The aim of this numerical experiment is to find, among 11 crystals of space group P4/mmm, one whose Young's modulus is 77.3 GPa within 9.0 GPa. The Young's modulus is calculated with MACE-MPA-0 in MACE, one candidate at a time.

The following table lists the mean nearest-neighbour distance of each candidate, as known from earlier calculations.

| candidate | mean nearest-neighbour distance (Å) |
|---|---|
| SrPdO2 | 2.2075 |
| Cs2AlAuI6 | 3.0920 |
| BaSr2PbO | 2.8631 |
| LaHf2AgO6 | 2.2125 |
| La2MnAlO6 | 2.0746 |
| LuTiSO2 | 2.1798 |
| Mn5Co3Pt2 | 2.5609 |
| Nb3W | 2.8304 |
| Hf5CrN6 | 2.1789 |
| CaHf2PbO6 | 2.2335 |
| RhMo | 2.7414 |

For crystals of space group P4/mmm, earlier results indicate that a larger mean nearest-neighbour distance mostly comes with a lower Young's modulus, so the next candidate is picked accordingly.

We begin with LuTiSO2, and the calculation gives 115.6 GPa. Since the result lies above the target, we turn to a crystal with a larger mean nearest-neighbour distance, namely CaHf2PbO6 at 2.2335 Å. It gives 215.1 GPa. Against the expectation, the value for CaHf2PbO6 lies further from the target, which shows that the mean nearest-neighbour distance does not determine the outcome by itself. We proceed with the search. To bring the value down toward the target, a crystal with a larger mean nearest-neighbour distance is chosen next: RhMo, at 2.7414 Å, which gives 401.9 GPa. The calculation for RhMo does not follow the rule of thumb and leaves the value further from the target. The mean nearest-neighbour distance is therefore not the sole factor, and the search continues. Since the result lies above the target, we turn to a crystal with a larger mean nearest-neighbour distance, namely BaSr2PbO at 2.8631 Å. It gives 68.8 GPa. That agrees with the target of 77.3 GPa closely enough, so this is the crystal in question, and the search stops.